### How the share of P replaced by As changes the band gap of Cd2SiGeP4 (I-4)

In this example we search for a value of the share of P replaced by As. At that value, the band gap of Cd2SiGeP4 (I-4) should be 1.41 eV, give or take 0.05 eV. We use r2SCAN in the unnamed code for every run. Only the following settings can be chosen for a run: 0, 25, 50, 75 and 100 %.

Let us start with 75 %. The result is 0.87 eV. The result is below the target. We do not yet know the direction to move. We try 100 % and get 0.59 eV. A linear estimate from the last two runs points to about 27 %. We cannot use that exact value. The closest setting is 25 %, and it gives 1.41 eV. The result is close enough to the target of 1.41 eV. We can stop the search now.